At which pressure does the density of Li (bcc) reach 0.67 g/cm³, within 0.01 g/cm³? We answer this with calculations using PBE in CP2K. Runs are available at 0, 1, 2 and 3 GPa and at no other settings.

Starting at 2 GPa, the calculation returns 0.64 g/cm³.

The result is too low, and pressure raises the density. Following that, we choose 3 GPa for the next run and obtain 0.67 g/cm³. This is within the tolerance of the target, so the search ends here after two runs.